**AlN (wurtzite): finding the strain along [11-20] under uniaxial stress that gives the wanted band gap**

The task: find the strain along [11-20] under uniaxial stress at which AlN (wurtzite) has a band gap of 6.44 eV, within 0.01 eV. We use GLLB-SC in GPAW for each run. The structures used here come from an earlier relaxation with PBEsol. The calculations can be done at 0, +0.8, +1.6 and +2.4 %. No other settings are available.

At +1.6 %, the first run gives 6.30 eV. The result is too low. To see which way to go, we need a second run. At +2.4 % we get 6.22 eV. The linear estimate from the last two runs is about +0.20 %. The nearest setting is 0 %. There we get 6.45 eV. At 0 %, the value is 6.45 eV. That meets the target of 6.44 eV. It took three runs.